Solution: choosing the biaxial strain in the (001) plane that gives SiGeSnN4 (Cm) its wanted mean nearest-neighbour distance

Sought is the biaxial strain in the (001) plane that brings the mean nearest-neighbour distance of SiGeSnN4 (Cm) to 1.8923 Å, to within 0.0010 Å, as calculated with PBEsol in VASP. At settings other than -1, -0.5, 0, +0.5 and +1 %, no runs are possible.

Starting at 0 %, the result is 1.9028 Å. Next step: -1 %, chosen because the value is too high and stretching a crystal usually moves its atoms apart. This run gives 1.8922 Å. This is within the tolerance, so the search ends here.